Here the goal is a lattice parameter c of 10.781 Å for Nb4CN (P2_1/m), to within 0.002 Å, by adjusting the share of Nb replaced by Ta. I did the calculations with PBEsol in the unnamed code. I can only run the calculations at 0, 12.5, 62.5, 87.5 and 100 %, so the answer has to come from one of those settings.

At 12.5 % the first calculation gives 10.776 Å. The value is below the target, and with a single point I can't tell the direction, so I tried 62.5 % next, which gives 10.738 Å. That moves the value the wrong way, so I went to 0 % instead. The result is 10.781 Å. That falls inside the tolerance, and the search took three runs in total.